This brief records a search among 15 crystals that contain mercury for a band gap of 0.81 eV (tolerance 0.03 eV). Each candidate is calculated in turn with VASP at the r2SCANh level. The geometries were not optimised in these runs but taken from relaxations performed with PBE. The mean atomic mass of each candidate is already known and is listed below.

<table>
<tr><th>candidate</th><th>structure</th><th>mean atomic mass (u)</th></tr>
<tr><td>CdHg4S5</td><td>I-4m2</td><td>108</td></tr>
<tr><td>Hg4Te3Se</td><td>R3m</td><td>158</td></tr>
<tr><td>ZnHgTeSe</td><td>P3m1</td><td>118</td></tr>
<tr><td>CdHg4Te5</td><td>I-4m2</td><td>155</td></tr>
<tr><td>Hg2TeSe</td><td>P-4m2</td><td>152</td></tr>
<tr><td>Hg4TeSe3</td><td>P-43m</td><td>146</td></tr>
<tr><td>ZnHgSeS</td><td>P3m1</td><td>94</td></tr>
<tr><td>Hg4Te3Se</td><td>P-43m</td><td>158</td></tr>
<tr><td>HgSO4</td><td>F-43m</td><td>49</td></tr>
<tr><td>Zn2HgSn3P6</td><td>P-4m2</td><td>73</td></tr>
<tr><td>HgTe</td><td>zinc blende</td><td>164</td></tr>
<tr><td>MgHg4Te4Se</td><td>I-4</td><td>142</td></tr>
<tr><td>Zn3Hg3Te2Se3S</td><td>P31m</td><td>110</td></tr>
<tr><td>HgCdTe2</td><td>P-4m2</td><td>142</td></tr>
<tr><td>CdHg4Se5</td><td>I-4m2</td><td>131</td></tr>
</table>

In earlier results for crystals that contain mercury, the mean atomic mass and the band gap mostly move in opposite directions, so that a higher mean atomic mass tends to accompany a smaller band gap. This informs the choice of candidate.

1. The search starts with ZnHgTeSe, and the result is 0.57 eV.
2. Being too low, the last result points to a lower mean atomic mass. Zn3Hg3Te2Se3S, with 110 u, is calculated next and gives 0.83 eV.

This crystal therefore meets the requirement, and the search concludes after two runs.